For SiC (zinc blende), I searched for the strain along [001] under uniaxial stress that sets its band gap to 1.213 eV, within 0.010 eV, using PBE+D3(BJ) in GPAW. I could only run the calculations at -1.5, -1, -0.5 and 0 %, so the answer has to come from those settings.

At 0 %, the result is 1.349 eV. At the edge of the available range, the first setting gives a value above the target. The search is thus restricted to one side. Setting -0.5 % is tried next and yields 1.281 eV.

By a straight line through the last two points, the target should lie around -1.00 %. At -1 %, the nearest setting, the result is 1.212 eV. This falls within the tolerance, and I stopped there.